Calculations with HSE06@PBE in GPAW 26.7.0 are used to find the biaxial strain in the (010) plane at which Ga2SiO5 (Pnnm) has a band gap of 5.03 eV. A deviation of up to 0.01 eV is accepted. Relaxation of the structures was done earlier, using PBE. A run can be set up at -0.5, 0, +0.5 and +1 %, but not at any other setting.

The search starts at 0 %. The result is 4.97 eV. The value lies below the target. Since the direction is not yet known, a second run follows at +0.5 %. It gives 4.91 eV. A straight line through the last two points crosses the target at about −0.50 %. Of the available settings, −0.5 % is nearest. It gives 5.03 eV. This is within the tolerance, and the search ends after three runs.